This section finds the biaxial strain in the (0001) plane at which the elastic constant C44 of YAlN2 (P3m1) comes to 27.0 GPa, within 1.0 GPa, using calculations with PBEsol in Quantum ESPRESSO. Calculations are available only at -2, -1, 0, +1 and +2 %.

The calculation at 0 %, the first in the series, gives 35.0 GPa. That is too high. To find out which way the value moves, a second run is made at +2 %, and it gives 48.9 GPa. Drawing a straight line through the last two results puts the target near -1.2 %. The run is made at -1 %, the nearest available setting, and gives 27.4 GPa. The target is reached within the tolerance, and the search finishes here.

The table below lists all of these runs in the order in which they were made.

```
strain (%)	C44 (GPa)
0	35.0
2	48.9
-1	27.4
```